Among 12 films with (110) faces, we look for a surface energy of 0.23 J/m², within 0.05 J/m², and run PET-MAD-S 1.6+D3(BJ) in UPET on one candidate at a time.

The table below lists the mean nearest-neighbour distance of every candidate from earlier calculations.

```
candidate       crystal structure    film  mean nearest-neighbour distance (Å)
Ba2CaMoO6(110)              Fm-3m   6.0 Å                                 2.09
AlSb(110)             zinc blende  15.4 Å                                 2.65
NbO2(110)                  I4_1/a   6.9 Å                                 1.93
ScAlN2(110)                P4/mmm   8.6 Å                                 2.06
TaP(110)                   I4_1md   7.0 Å                                 2.44
RbK2Cl3(110)               I4/mmm  12.7 Å                                 3.12
Ba2MgSO6(110)               Fm-3m   5.5 Å                                 1.91
AlAs(110)             zinc blende   4.1 Å                                 2.39
YScInN3(110)                 I4mm   7.1 Å                                 2.25
ZnTe(110)             zinc blende  15.3 Å                                 2.60
KCl(110)                rock salt  11.3 Å                                 3.07
InN(110)              zinc blende   3.5 Å                                 2.04
```

Earlier work on films with (110) faces shows the surface energy mostly falling as the mean nearest-neighbour distance rises, so candidates with a larger mean nearest-neighbour distance are expected to have a lower surface energy.

Ba2MgSO6(110) comes first and gives 1.45 J/m². Too high. The next candidate, AlSb(110), has a larger mean nearest-neighbour distance (2.65 Å) and yields 0.78 J/m². Since the value lies above the target, we choose a larger mean nearest-neighbour distance and calculate KCl(110) (3.07 Å), which gives 0.39 J/m². The result exceeds the target. We therefore pick RbK2Cl3(110), whose mean nearest-neighbour distance is larger at 3.12 Å, and obtain 0.21 J/m². That matches the target of 0.23 J/m², and the search stops after four runs.